Screening crystals that contain sulfur for a target density

The task is to find, among 10 crystals that contain sulfur, one with a density of 2.4 g/cm³ to within 0.2 g/cm³. I run HSE06 in the unnamed plane-wave code for one candidate after another.

For every candidate, the mean atomic mass is known in advance and given below.

| candidate | structure | mean atomic mass (u) |
|---|---|---|
| SiS2 | P3_221 | 30.7 |
| ZnS | wurtzite | 48.7 |
| CdS | zinc blende | 72.2 |
| TiPbS3 | cubic perovskite | 70.2 |
| Pb2SeS | P4/mmm | 131.4 |
| MgCd3S4 | P-43m | 61.2 |
| Lu4Se3S | Pm-3m | 121.1 |
| CdS | wurtzite | 72.2 |
| CeS | rock salt | 86.1 |
| Mg3CdS4 | P-43m | 39.2 |

I choose the next candidate using a trend seen earlier for crystals that contain sulfur: where the mean atomic mass is higher, the density is mostly higher as well.

For TiPbS3, the first candidate, the density comes out as 5.5 g/cm³. Too high, so I move to a lower mean atomic mass and pick SiS2 (30.7 u). The result is 2.3 g/cm³. The result lies within the tolerance, so this crystal is the one sought.